### Screening cadmium-doped crystals that contain phosphorus for maximum gap near the Fermi level

The target is a maximum gap near the Fermi level of 0.958 eV, within 0.040 eV, among 12 cadmium-doped crystals that contain phosphorus. Each candidate is calculated in turn with PBEsol, using the unnamed code.

The table lists the distance to the site's neighbours for each candidate, known from earlier calculations.

```
candidate   crystal structure                                                               defect  mean distance to neighbours (Å)
GaInP2                  P-4m2                                           Cd-doped, cell of 32 atoms                           2.5207
Zn3P2                P4_2/nmc                                           Cd-doped, cell of 40 atoms                           2.5783
ZnGeP2                  I-42d                                           Cd-doped, cell of 40 atoms                           2.4923
Al6GaP7                    Cm                                           Cd-doped, cell of 42 atoms                           2.5044
AlGa2In3P6                 C2                                           Cd-doped, cell of 36 atoms                           2.5111
AlGa3As2P2                 Cm                                           Cd-doped, cell of 32 atoms                           2.5451
In4AsP3                    Cm                                           Cd-doped, cell of 32 atoms                           2.5575
GaAlP2                   P3m1                                           Cd-doped, cell of 36 atoms                           2.4886
GaIn3P4                  Amm2                                           Cd-doped, cell of 32 atoms                           2.4997
AlIn5AsP5                P3m1                                           Cd-doped, cell of 48 atoms                           2.5594
AlIn3P4                 P-42m  Cd-doped, −2.4% biaxial strain in the (001) plane, cell of 32 atoms                           2.5114
AlGa4InP6                  R3                                           Cd-doped, cell of 24 atoms                           2.4970
```

Within cadmium-doped crystals that contain phosphorus, earlier results link a larger distance to the site's neighbours to a smaller maximum gap near the Fermi level in most cases, which guides the choice of candidates.

The first candidate is Cd-doped AlGa4InP6, with a maximum gap near the Fermi level of 1.032 eV.

Too high a value calls for a larger distance to the site's neighbours. The candidate Cd-doped Al6GaP7, with 2.5044 Å, is calculated next and gives 1.385 eV.

Cd-doped Al6GaP7 does not follow the rule of thumb: its result lies further from the target. The distance to the site's neighbours is only part of the picture. Since the result exceeds the target, Cd-doped AlGa3As2P2 follows, its distance to the site's neighbours being larger at 2.5451 Å. The result is 0.955 eV.

The search ends here, since this crystal meets the target of 0.958 eV.